## Selecting from crystals of space group Pm by volume per atom

We seek, among 14 crystals of space group Pm, a crystal whose volume per atom is 11.7 Å³ to within 0.6 Å³. Each candidate is calculated in turn using PBEsol in GPAW.

The candidates and their known mean atomic masses:

\begin{tabular}{lr}
\hline
candidate & mean atomic mass (u) \\
\hline
Sc2TaVAl2As2 & 65.70 \\
Si3Ge3SnC & 54.11 \\
TaWTe3S & 129.94 \\
Si3Ge2CN8 & 25.26 \\
GePb6C & 165.98 \\
Al2GaInSe6 & 71.23 \\
Zr2HfPdSi4 & 72.46 \\
ZrGeSn2O8 & 44.11 \\
Ru3Mo3P2 & 81.63 \\
ZrTi2TaSi4 & 60.03 \\
Si4Ge3C & 42.78 \\
Si3GeC2N8 & 20.93 \\
WSnO5 & 54.65 \\
HfTi2NbSi8 & 49.32 \\
\hline
\end{tabular}

The choice is guided by a trend seen in earlier results for crystals of space group Pm: a higher mean atomic mass mostly comes with a larger volume per atom.

1. A first calculation, for Al2GaInSe6, yields a volume per atom of 25.8 Å³.
2. The value exceeds the target, so the choice moves to a lower mean atomic mass. Si3GeC2N8 (20.93 u) gives 9.3 Å³.
3. From the last two results, a linear estimate gives a mean atomic mass of roughly 28.25 u. Among the candidates left, Si3Ge2CN8 is nearest with 25.26 u. The result is 10.4 Å³.
4. This is too low, so a crystal with a higher mean atomic mass is tried next: ZrGeSn2O8, whose mean atomic mass is 44.11 u. It gives 11.6 Å³.

This crystal is the one sought, and the search ends.